## Biaxial strain in the (010) plane needed for a given in-plane stress in TiBr2F2 (Cmmm)

Calculations with PET-OMAD-S+D3(BJ), run in UPET, were used to find the biaxial strain in the (010) plane that brings the in-plane stress of TiBr2F2 (Cmmm) to 1.56 GPa, allowing a deviation of 0.30 GPa. For this question the available runs cover -2, -1, +1 and +2 % only.

The first run, at -1 %, gives -1.75 GPa. Given that more stretching needs more tensile stress, a result that is too low calls for a move toward +1 %. The run there gives 1.51 GPa. This result lies within the tolerance, and the search ends.